The task is to find, among 12 crystals that contain sulfur, one whose band gap is 2.076 eV within 0.080 eV. Calculations use PBE in GPAW 26.7.0, one crystal at a time.

The formation energy of each candidate, known from earlier calculations:

\begin{tabular}{lrr}
\hline
candidate & structure & formation energy (eV/atom) \\
\hline
Na4SnS4 & P-42\_1c & -0.9847 \\
AgRuSO & R3m & -0.1771 \\
CsGaS2 & C2/c & -1.0762 \\
Y2ZnSnS6 & P-6m2 & -1.1326 \\
GeSnTeS & Cm & -0.2346 \\
CdHgS2 & Pmn2\_1 & -0.4212 \\
Al4P2S3 & P-6m2 & -0.4811 \\
MnMoCS & P-6m2 & -0.1473 \\
Cd3Pb3Te3Se2S & Cm & -0.4069 \\
Cu3Bi2PS6 & P-3m1 & -0.0683 \\
Ga2TeS2 & I4\_1md & -0.5792 \\
CdZnS2 & F-43m & -0.7117 \\
\hline
\end{tabular}

Guide for crystals that contain sulfur, from earlier results: a higher formation energy mostly comes with a smaller band gap.

The first candidate is MnMoCS. Its band gap comes out at 0.000 eV. The result falls short, so the search moves to a lower formation energy: Na4SnS4 (−0.9847 eV/atom) yields 2.073 eV. This is the crystal that was sought, and the search ends.